Screening crystals that contain platinum for a required density

The task is to find which of 10 crystals that contain platinum has a density of 13.63 g/cm³, within 0.20 g/cm³. The density is computed with PBEsol in VASP 6.6.1, one candidate at a time.

We already have the mean atomic mass for all candidates, as listed here.

| candidate | structure | mean atomic mass (u) |
|---|---|---|
| PtSn2 | Pnnm | 144.17 |
| Mn2FePt | F-43m | 90.20 |
| InPt2Sb | Pmn2_1 | 156.69 |
| Ag3Pt | I4/mmm | 129.67 |
| TiPtMo6 | Pm-3 | 102.33 |
| SrPt5 | P6/mmm | 177.17 |
| FeNiPt2 | Cmmm | 126.17 |
| PtRuS4 | Cmmm | 70.73 |
| CoCu3Pt2 | P3m1 | 106.62 |
| Pt6Si2Ge | Cmmm | 144.36 |

For crystals that contain platinum, previous results indicate that the density mostly rises with the mean atomic mass: a higher mean atomic mass tends to mean a higher density. The choice of candidate follows this trend.

First up is SrPt5, with a calculated density of 16.07 g/cm³. Since the value is too high, the next choice is PtSn2, whose mean atomic mass of 144.17 u is lower. It yields 10.54 g/cm³. The last two results, joined by a straight line, indicate a mean atomic mass of about 162.61 u. The next candidate is therefore InPt2Sb, whose mean atomic mass of 156.69 u is closest, and the calculation gives 13.54 g/cm³. That result is within the tolerance, so this crystal is the one sought.